Finding the biaxial strain in the (001) plane at which Ni3Pd2PtSi3 (Pm) reaches a target strain normal to the plane

The task is to find the biaxial strain in the (001) plane at which Ni3Pd2PtSi3 (Pm) has a strain normal to the plane of −1.39 %, to within 0.30 %. Calculations with PBE, performed in Quantum ESPRESSO, provide the answer. Calculations can be carried out only at the following settings: -2, -1, +1 and +2 %.

A first calculation is made at −2 %. The result is 2.66 %. The value obtained so far is too high. Since a crystal that is stretched in a plane usually gets thinner across it, the next run uses +1 %, which gives −1.28 %. This result lies within the tolerance of the target, and the search ends here.